# Selection of a crystal by mean nearest-neighbour distance from crystals that contain antimony

Calculations with LDA in SIESTA were made for one candidate after another, to find among 12 crystals that contain antimony one with a mean nearest-neighbour distance of 2.984 Å within 0.030 Å.

The candidates and their known values of mean atomic mass were as follows.

\begin{tabular}{lr}
\hline
candidate & mean atomic mass (u) \\
\hline
Sb2PClO (P4/nmm) & 65.19 \\
Al3SbN2 (P3m1) & 38.45 \\
CdSiSb2 (I-42d) & 96.00 \\
GaSbAs2 (P3m1) & 85.33 \\
NbSbI (P3m1) & 113.86 \\
Bi3Sb3Te6Se2S (Cm) & 129.85 \\
AlSbAs2 (P-4m2) & 74.65 \\
BiSb (P2/m) & 165.37 \\
AlIn2Sb2P (I-4m2) & 88.52 \\
K2TaSbO6 (P4/mmm) & 47.69 \\
AuSb2 (Pa-3) & 146.83 \\
Sb4Te2Se3S (Pm) & 101.12 \\
\hline
\end{tabular}

Earlier results for crystals that contain antimony had shown that those with a higher mean atomic mass mostly had a larger mean nearest-neighbour distance. This guided the choice of candidates.

First, AuSb2 was calculated, giving 2.769 Å.

The result fell short of the target, and BiSb, whose mean atomic mass was 165.37 u, was chosen for its higher mean atomic mass. It gave 2.972 Å.

This crystal was the one sought, and no further candidates were examined.